**Target elastic constant C13 within crystals of three elements**

Which of 9 crystals of three elements has an elastic constant C13 of 73 GPa within 3 GPa? Elastic constant C13 is calculated one candidate at a time with PET-MAD-S 1.6 in UPET 0.3.1.

Known volumes per atom of the candidates, taken from earlier calculations, are listed below.

```
candidate,volume per atom (Å³)
VPdGe (P4/nmm),14.74
BeHgS2 (P4/mmm),17.53
InAuPd2 (P-3m1),17.26
Rb5AuSe3 (P-62m),41.38
CuPd2Sb (P-6m2),18.06
Al3AsN2 (P3m1),13.63
GaB4N5 (R3m),6.90
LuWAs3 (R-3c),20.92
CaLa2Se4 (I-42d),26.57
```

Previous results for crystals of three elements mostly pair a larger volume per atom with a lower elastic constant C13, and candidates are chosen accordingly. CaLa2Se4 first. Its elastic constant C13 comes out as 30 GPa. Since the result falls short, the next pick has a smaller volume per atom: VPdGe at 14.74 Å³, yielding 96 GPa. Linear estimate: volume per atom of about 18.86 Å³. Closest remaining candidate CuPd2Sb (18.06 Å³) gives 91 GPa. The result is too high, which points to a larger volume per atom. The next candidate is therefore LuWAs3, with a volume per atom of 20.92 Å³, and it gives 71 GPa. Match found after four runs: this crystal meets 73 GPa within tolerance.